Which of 13 crystals that contain calcium has a band gap of 5.5 eV, within 0.2 eV? The band gap is calculated with HSE06 in VASP, one candidate at a time. The geometries had been relaxed with PBEsol before the present calculations. Known beforehand for all candidates is the mean atomic mass, given here:

```
candidate           mean atomic mass (u)
CaSc2TiO6 (Imm2)                      27
SrCaSn (Pnma)                         82
Ca6GeSnO2 (P4/mmm)                    46
Ca2ScTaO6 (P4/mmm)                    40
Ca6Ge2SO (C2/m)                       43
CaZrCu2S4 (Pc)                        48
SrCaSn2O6 (Fm-3m)                     46
CaZnO2 (Cmmm)                         34
CaMgAsBr (Pmm2)                       55
CaZr3Pb2O9 (P4mm)                     58
CaTiO3 (R-3)                          27
BaCaTi2O6 (Pm)                        37
CaTi3Pb2O9 (P4mm)                     49
```

For crystals that contain calcium, earlier results link a higher mean atomic mass to a smaller band gap in most cases. Candidates are chosen with this in mind.

The first candidate is Ca6Ge2SO. Its band gap comes out as 1.1 eV. This is too low, so the next candidate has a lower mean atomic mass: CaTiO3, with 27 u. It gives 5.4 eV. The crystal meets the criterion, so no further candidate is needed. Total: two runs.